# Finding the strain along [110] under uniaxial stress that gives LuGa5Co (P4/mmm) a target volume per atom

Here we search for the strain along [110] under uniaxial stress that brings the volume per atom of LuGa5Co (P4/mmm) to 16.288 Å³ within 0.010 Å³, using r2SCAN in GPAW 26.7.0. The available settings are -1.6, -0.8, 0, +0.8 and +1.6 %, and no others can be used for a run.

We begin with 0 %, which gives 16.348 Å³.

The current value is too high, and since stretching a crystal usually gives it more volume, we choose -0.8 % for the next run. It yields 16.287 Å³.

This is close enough to 16.288 Å³, so the search is complete after two runs.

If we interpolate between the runs, the value of exactly 16.288 Å³ falls at about -0.787 %.